The biaxial strain in the (001) plane that gives Pb5Te2Se3 (C2/m) a chosen mean nearest-neighbour distance

This entry records a search for the biaxial strain in the (001) plane at which Pb5Te2Se3 (C2/m) attains a mean nearest-neighbour distance of 3.085 Å to within 0.001 Å, using PBEsol in VASP. Calculations for this entry are available only at -1, -0.5, 0, +0.5 and +1 %.

Starting at 0 %, the calculation gives 3.081 Å.
Given that stretching a crystal usually moves its atoms apart, a result that is too low calls for a move toward +1 %. The run there gives 3.089 Å.
By a linear estimate from the last two runs, the target should lie near +0.50 %. Using the closest available setting, +0.5 %, gives 3.086 Å.
The result lies within the allowed deviation from the target, so the search ends after three runs.